At which pressure does CoSO4 (Cmcm) have a lattice parameter a of 5.1811 Å, within 0.0008 Å? The calculations below, done with r2SCAN in the unnamed plane-wave code, answer this. Runs are possible only at 0, 1.5, 3 and 4.5 GPa.

The first setting is 4.5 GPa. The result is 5.1710 Å. The value so far is too low. Since pressure usually shortens the lattice parameters, the next run was 1.5 GPa, which gave 5.1807 Å. That is close enough to 5.1811 Å, so no further runs are needed.